Which of 13 crystals that contain selenium has a shear modulus of 18.20 GPa, within 0.60 GPa? We calculate the shear modulus for one candidate at a time with Stillinger-Weber in LAMMPS. The mean nearest-neighbour distance of every candidate is known from earlier calculations. The table lists them.

| candidate | structure | mean nearest-neighbour distance (Å) |
|---|---|---|
| ZnCd2HgSe2S2 | Pm | 2.491 |
| Cd5Te2Se2S | Imm2 | 2.644 |
| Cd4HgSe2S3 | R3m | 2.547 |
| Cd3HgTeSe2S | Cm | 2.603 |
| Zn2TeSe | Pmc2_1 | 2.512 |
| Zn4TeSe2S | P-42m | 2.439 |
| Zn10Te3SeS6 | P1 | 2.414 |
| ZnCd3Te2Se2 | Cmm2 | 2.596 |
| Hg4TeSe2S | Cm | 2.608 |
| Hg3SeS2 | Imm2 | 2.552 |
| Cd5Hg2Te6Se | Imm2 | 2.748 |
| CdHg2Se2S | Imm2 | 2.568 |
| Hg2SeS | P-4m2 | 2.566 |

Among crystals that contain selenium, those with a larger mean nearest-neighbour distance mostly have a lower shear modulus, according to earlier results. The search follows this.

1. Hg3SeS2 is tried first. Its shear modulus is 22.23 GPa.
2. We need to come down, so we choose Hg4TeSe2S, whose mean nearest-neighbour distance is larger, at 2.608 Å. This gives 18.08 GPa.

This is the crystal we looked for.